### Tuning the density of SiGe3O8 (P2/m) by strain along [001] under uniaxial stress

Task: find the strain along [001] under uniaxial stress at which the density of SiGe3O8 (P2/m) reaches 5.623 g/cm³, within 0.004 g/cm³. Calculations with rigid-ion Morse in LAMMPS 22 Jul 2025 answer this. At -1.6, -0.8, 0, +0.8 and +1.6 % a run is possible, and at no other setting.

The first run, at −0.8 %, gives 5.686 g/cm³. The value so far is too high. Since stretching a crystal usually lowers its density, the next setting is +0.8 %. It gives 5.644 g/cm³. By a linear estimate, the target lies near +1.60 %. The next run uses the nearest setting, +1.6 %, and returns 5.621 g/cm³. This lies within the tolerance. Done in three runs.